# Finding the right strain along [0001] under uniaxial stress for a target density in Al2O3 (R3m)

Using PBE+D4 in CP2K, I looked for the strain along [0001] under uniaxial stress at which the density of Al2O3 (R3m) equals 3.659 g/cm³ to within 0.006 g/cm³. I could only run the calculations at -2.4, -1.2, 0, +1.2 and +2.4 %, so the answer has to come from those settings.

I began with 0 %, which gives 3.723 g/cm³. So far the value was too high. It is well established that stretching a crystal usually lowers its density, so the next setting to try was +1.2 %, and it gave 3.692 g/cm³. Drawing a straight line through the last two results, I expect the target near +2.5 %. I ran the closest available setting, +2.4 %, and got 3.661 g/cm³. That result lies within the tolerance, so three runs were all it took.